This section looks for the pressure that gives Si2GeC (P-6m2) a volume per atom of 20.03 Å³, within 0.10 Å³. All runs use rVV10 in VASP. Calculations are available only at 0, 1, 2 and 3 GPa.

At 3 GPa, the first run gives 19.40 Å³. A result that is too low calls for a change of setting. The change is chosen because pressure lowers the volume per atom. 1 GPa is taken next. It yields 20.91 Å³. A linear estimate gives about 2.2 GPa. The run is made at 2 GPa, as close as the settings allow. The result is 20.08 Å³. The tolerance is met. The search took three runs in total.